Among 14 films with (001) faces, we search for one with an ionisation energy of 2.7 eV within 0.2 eV, calculating each candidate separately with HSE06@PBE in GPAW 26.7.0. All structures used here had first been relaxed with r2SCAN.

Earlier calculations give the following values of band gap for the candidates.

| candidate | crystal structure | film | band gap (eV) |
|---|---|---|---|
| PbS(001) | rock salt | 14.8 Å | 1.23 |
| RbF(001) | rock salt | 11.5 Å | 6.79 |
| MgHf2O5(001) | Cmcm | 5.2 Å | 4.84 |
| InAlN2(001) | – | 8 Å, In at the surface | 1.05 |
| ZrHfO4(001) | P-42_1m | 12.9 Å | 5.52 |
| PbSe(001) | rock salt | 12.4 Å | 1.43 |
| BaWO4(001) | I4_1/a | 9.4 Å | 6.33 |
| NaBF4(001) | Cmcm | 10.4 Å | 10.04 |
| RuSe2(001) | Pa-3 | 12.0 Å | 1.37 |
| Li4HN(001) | I4_1/a | 7.4 Å | 1.90 |
| NbAlO4(001) | C2/m | 12.3 Å | 5.32 |
| TaAlO4(001) | P2/c | 9.8 Å | 4.88 |
| AlGaS3(001) | C2/m | 13.5 Å | 2.65 |
| Li4PH(001) | I4_1/a | 9.0 Å | 2.18 |

Earlier results for films with (001) faces show that those with a larger band gap mostly have a higher ionisation energy. This was used to guide the choice of the next candidate. We start with BaWO4(001), which gives an ionisation energy of 8.1 eV. Because this is too high, we move to a smaller band gap and calculate InAlN2(001), whose band gap is 1.05 eV. This gives 2.6 eV. This crystal meets the target within the tolerance, which ended the search after two runs.